The search is for a crystal among 12 crystals of space group P4/mmm whose mean nearest-neighbour distance is 2.763 Å within 0.040 Å. Calculations with TPSS in VASP are done for one candidate at a time.

Already known for each candidate is the mean atomic mass, as listed here:

```
candidate   mean atomic mass (u)
La2TiRuO6                     52
ZrHfMo2N4                     65
Ti2TaMo3                      94
BaSrZr2O6                     50
PbSnS2                        98
Ba2NbFeO6                     52
RbKH2                         32
Cs2SrV4O12                    39
Pb2SeS                       131
CaPbTe2                      126
Sr2TiNbO6                     41
ZrHfB2                        73
```

The choice was guided by a trend seen in earlier results for crystals of space group P4/mmm: a higher mean atomic mass mostly comes with a larger mean nearest-neighbour distance.

Starting with BaSrZr2O6, a value of 2.266 Å is found.

Too low a value is obtained, so the search moves to a higher mean atomic mass. Ti2TaMo3, at 94 u, gives 2.744 Å.

This crystal meets the tolerance and is the one that was looked for.